Our aim is a mean nearest-neighbour distance of 1.9819 Å for GeSn3O8 (Immm), within 0.0006 Å. The setting to vary is the biaxial strain in the (100) plane, and each run is a PBEsol calculation in VASP. Runs can be done at 0, +0.5, +1 and +1.5 %, but not at any setting in between or beyond.

The search begins at 0 %, with a result of 1.9693 Å.

Physics helps here: stretching a crystal usually moves its atoms apart. As the current value is too low, we move to +1 %. The result is 1.9778 Å.

A linear estimate from the last two runs points to about +1.48 %. We use +1.5 %, the nearest setting we can run, and obtain 1.9822 Å.

This lies within the tolerance, and we stop here after three runs.